# Identification of a crystal with a given estimated Vickers hardness among crystals of four elements

It was to be determined which of 9 crystals of four elements has an estimated Vickers hardness of 5.16 GPa within 0.40 GPa. Candidates were calculated one after the other using the unnamed plane-wave code at the r2SCAN level. From earlier calculations, the following values of formation energy are available for the candidates.

```
candidate           formation energy (eV/atom)
Al2GaInSb4 (P-4m2)                       -0.24
AlGaInAs3 (P6_3mc)                       -0.45
AlGa3In2N6 (P31m)                        -0.59
Al3Ga2InN6 (P31m)                        -1.01
AlIn2AsP2 (P3m1)                         -0.46
Al3Ga2InAs6 (P31m)                       -0.52
Al2In2Sb3As (Amm2)                       -0.29
AlGa2In3As6 (P31m)                       -0.41
Al3Ga2InP6 (P31m)                        -0.60
```

Since, for crystals of four elements, a higher formation energy has mostly been accompanied by a lower estimated Vickers hardness in earlier results, candidates are chosen with this in view.

Al2GaInSb4 was calculated first, yielding an estimated Vickers hardness of 4.52 GPa. The value falls short of the target. Accordingly, Al2In2Sb3As, whose formation energy is lower at -0.29 eV/atom, was calculated next and yielded 4.30 GPa. For Al2In2Sb3As, the deviation from the target increased, in contradiction to the rule of thumb. Factors other than the formation energy must contribute, and further candidates were considered. A result below the target was obtained, so AlGa2In3As6 was selected, having a lower formation energy of -0.41 eV/atom. The calculation gave 5.29 GPa. This crystal meets the tolerance and is recorded as the result of the search, which required three runs.